The aim is to find, among 11 crystals that contain oxygen, a crystal whose maximum zone-centre phonon frequency without LO shift is 612 cm⁻¹ to within 60 cm⁻¹. Candidates were calculated one after another using PBEsol in VASP 6.6.1. The known mean atomic masses of the candidates are as follows.

\begin{tabular}{lrr}
\hline
candidate & structure & mean atomic mass (u) \\
\hline
ZrTiO4 & R-3m & 33.85 \\
Ba3HfTi2O9 & P4/mmm & 55.35 \\
MgZn3O4 & P-4m2 & 35.56 \\
GeSnO4 & I4\_1md & 42.56 \\
Li2HfO3 & C2/c & 40.06 \\
GaCuW2O8 & P2 & 52.41 \\
NaSrCO3F & P-6m2 & 27.09 \\
GaHO2 & Pmn2\_1 & 25.68 \\
CaO2 & I4/mmm & 24.03 \\
MgZnSnO4 & Imma & 38.91 \\
YInH6O6 & P-6 & 21.84 \\
\hline
\end{tabular}

For crystals that contain oxygen, earlier results indicate that the maximum zone-centre phonon frequency without LO shift is mostly lower where the mean atomic mass is higher. The choice of candidates follows this tendency.

The search begins with NaSrCO3F, which gives 1419 cm⁻¹.

As the result exceeds the target, the search moves to a higher mean atomic mass. The next candidate, MgZn3O4 (35.56 u), yields 595 cm⁻¹.

This crystal meets the target within the tolerance and is the one sought.